The goal is a band gap of 1.013 eV, within 0.005 eV, for MgTiCu2O4 (C2/m), and the setting we vary is the biaxial strain in the (100) plane. All runs use PBE in GPAW. Because runs can only be done at 0, +1, +2 and +3 %, the question has to be settled at one of these settings.

At 0 %, the first calculation yields 0.904 eV.

The first run used the setting at the very end of the range, and its result came out too low. That leaves only the settings on one side of it, so the next run used +2 %, which gave 0.981 eV.

From a straight line through the previous two points, the target should lie at roughly +2.8 %. Running at the nearest setting, +3 %, gives 1.013 eV.

That does it: +3 % gives 1.013 eV, within the tolerance of the target, after three runs altogether.